Search among crystals that contain tantalum for a wanted density of states near the Fermi level

Using VASP 6.6.1 with PBEsol, the density of states near the Fermi level was computed candidate by candidate to find which of 10 crystals that contain tantalum comes to 0.35 states/eV per atom within 0.05 states/eV per atom. Listed below is the volume per atom for each candidate, as known from earlier calculations.

| candidate | volume per atom (Å³) |
|---|---|
| TaNbC (R3m) | 13.8 |
| TaNb2CN2 (C2) | 10.8 |
| Zr2TaNbN4 (Pmm2) | 11.1 |
| TaRuW2 (F-43m) | 15.6 |
| TaB (rock salt) | 11.9 |
| TiTaAlRu (Pmmm) | 15.1 |
| TiTaNb2 (Heusler) | 17.2 |
| TaNbV4 (F-43m) | 14.7 |
| HfTaSi2 (Pmmm) | 16.2 |
| Ta2AlC (P6_3/mmc) | 14.1 |

For crystals that contain tantalum, earlier results indicate that the density of states near the Fermi level is mostly higher where the volume per atom is larger. This relation was used to choose candidates. To begin, TaRuW2 is taken, giving a density of states near the Fermi level of 0.74 states/eV per atom. As the value is above the target, Ta2AlC is chosen next for its smaller volume per atom of 14.1 Å³, and it gives 0.34 states/eV per atom. This crystal is therefore the one sought, and the search ends here.